The runs below search 13 crystals of two elements for one whose band gap is 2.70 eV, allowing 0.20 eV either way. Each run covers one candidate and uses r2SCAN+D3(BJ) in the unnamed code.

The following table collects the formation energy of the candidates, as found in earlier calculations.

| candidate | formation energy (eV/atom) |
|---|---|
| V2Ga (I4/mmm) | -0.26 |
| SiO2 (P6_3/mmc) | -3.00 |
| TiO2 (rutile) | -3.34 |
| Y2O3 (Pbcn) | -3.87 |
| Bi8Te9 (R-3m) | -0.24 |
| MoN (WC type) | -0.46 |
| HfO2 (P2_1/c) | -3.84 |
| ZnS (zinc blende) | -1.03 |
| NbS2 (R3m) | -1.28 |
| Nb2O5 (Pmmn) | -2.87 |
| CuCl2 (C2/m) | -0.76 |
| Se2C (Pbcn) | 0.67 |
| Ge3N4 (I-43d) | -0.16 |

Among crystals of two elements, earlier results suggest that the band gap mostly falls as the formation energy rises. The search uses this to choose the next candidate.

Bi8Te9 is calculated first, with a result of 0.00 eV. That is below the target. The next candidate therefore has a lower formation energy: Nb2O5, at -2.87 eV/atom, which gives 2.72 eV. With this result the search is complete. It took two runs in total.